Which of 12 crystals that contain magnesium has a band gap of 1.12 eV, within 0.09 eV? The band gap is calculated with LDA in CP2K for one candidate at a time. Earlier calculations give the mean nearest-neighbour distance of each candidate, listed in the following table.

```
candidate    structure  mean nearest-neighbour distance (Å)
Mg2ZnCdS4        I-42m                                2.366
MgCd4Te5           R3m                                2.788
Mg3Zn2O5          Immm                                2.096
MgCl2             Cmcm                                2.410
Mg3NF3           Pm-3m                                2.097
MgCdSe2           P3m1                                2.581
MgSnO3             R32                                2.023
Mg3ZnSe4          R-3m                                2.683
Mg2SeS           I-42d                                2.477
MgZn3Te2Se2       P3m1                                2.511
MgCdSn2P4          I-4                                2.498
MgZnO2              Pm                                1.956
```

Among crystals that contain magnesium, a larger mean nearest-neighbour distance mostly goes with a smaller value of band gap, according to earlier results. The search makes use of this.

For MgCl2, the first candidate, the calculation gives 2.95 eV.

Too high a value calls for a larger mean nearest-neighbour distance, so MgCd4Te5 (2.788 Å) follows. It gives 0.88 eV.

A linear estimate from the last two results puts the target near a mean nearest-neighbour distance of 2.744 Å. The nearest remaining candidate is Mg3ZnSe4 (2.683 Å), which yields 0.64 eV.

The result for Mg3ZnSe4 moved away from the target, against the rule of thumb, so the mean nearest-neighbour distance does not account for everything. The search continues. Because the result is too low, MgCdSe2 is calculated next. Its mean nearest-neighbour distance of 2.581 Å is smaller, and it yields 1.16 eV.

The crystal therefore meets the requirement, and no further candidate is examined.